At which share of Se replaced by S does the mean nearest-neighbour distance of TiCrSe3 (single layer) reach 2.539 Å, within 0.007 Å? Calculations with PET-OMat-S in UPET answer this. Only the values 0, 16.7, 66.7, 83.3 and 100 % can be sampled in the calculations.

The starting point is 83.3 %. It gives 2.399 Å. Too low so far. To find the direction, a second run is made at 16.7 %, giving 2.489 Å. The last step went the right way but not far enough. The next run is at 0 %, further on, and gives 2.538 Å. This value is close enough to the target. The search is complete after three runs.